Aim: find the pressure at which NaYS2 (R-3m) has an elastic constant C11 of 114.96 GPa, within 0.60 GPa. Calculations with PBEsol in VASP. The calculations can be done at 0, 0.5, 1 and 2 GPa and at no other settings.

At 0 GPa the first run gives 111.46 GPa.
The starting setting was the end of the available range, and its value was too low. The search can move in one direction only. Next: 1 GPa, giving 117.88 GPa.
A linear estimate gives about 0.55 GPa. Run at 0.5 GPa, nearest possible: 114.63 GPa.
The target was 114.96 GPa, and this result is within tolerance. Done.

Below is a list of each run from first to last.

```
pressure (GPa),C11 (GPa)
0,111.46
1,117.88
0.5,114.63
```